Task for Al3AsP2 (P3m1): tune the strain along [0001] under uniaxial stress until the transverse strain hits -0.32 %, within 0.03 %. All runs use PBEsol in VASP 6.6.1. We can run the calculations only at -1.5, -0.75, +0.75 and +1.5 %.

We begin with -1.5 %, which yields 0.33 %. We know that a crystal that is stretched in one direction usually shrinks across it. With the value too high, the next setting is +0.75 %, and it returns -0.16 %.

A straight line through the last two runs reaches the target at about +1.48 %. The nearest available setting is +1.5 %, and it gives -0.32 %. This meets the target of -0.32 %, so no further runs are needed.